At what strain along [100] under uniaxial stress does Rb2MoO4 (C2/m) have a volume per atom of 20.15 Å³, to within 0.01 Å³? I find out with calculations in VASP 6.6.1, using PBEsol. Only the settings 0, +0.75, +1.5 and +2.25 % are open to calculation.

The run at 0 % comes first and gives 19.97 Å³.
With the value too low at this point, I use the fact that stretching a crystal usually gives it more volume. Accordingly I run +1.5 % next, which gives 20.08 Å³.
A linear estimate from the last two runs puts the target near +2.45 %. I run at +2.25 %, the closest available setting, and get 20.15 Å³.
This result lies close enough to 20.15 Å³, and the search ends after three runs.